This section reports on a search for the strain along [0001] under uniaxial stress at which NaHF2 (R-3m) attains a maximum zone-centre phonon frequency without LO shift of 1586 cm⁻¹, with a tolerance of 4 cm⁻¹. All runs use MACE-MPA-0 in MACE 0.3.16. Only the settings -3.6, -2.4, -1.2 and 0 % are open to calculation in the present work.

The initial run was made at 0 % and produced 1560 cm⁻¹.

The starting setting was the most extreme one available. Its value fell short of the target. Settings on the far side do not exist, so the search moved the other way. With -1.2 %, the value is 1586 cm⁻¹. The result is within the tolerance, so no further runs are required.